## Searching over the pressure to reach a target volume per atom for TiGeO3 (Amm2)

We searched for the pressure at which TiGeO3 (Amm2) had a volume per atom of 11.1 Å³, allowing a deviation of 0.1 Å³. All runs used MACE-MPA-0 in MACE. We could only run calculations at 0, 4, 8 and 16 GPa, so we limited the search to these settings.

As a starting point we chose 0 GPa. The result was 12.5 Å³. At this point the value was too high. We knew that pressure lowers the volume per atom, so we chose 8 GPa as the next setting, on the side that this pointed to. It gave 11.7 Å³.

We drew a straight line through the last two results. It crossed the target at about 14.0 GPa, so we ran the nearest available setting, 16 GPa, and got 11.1 Å³. The run at 16 GPa gave 11.1 Å³, which met the target. In total we made three runs.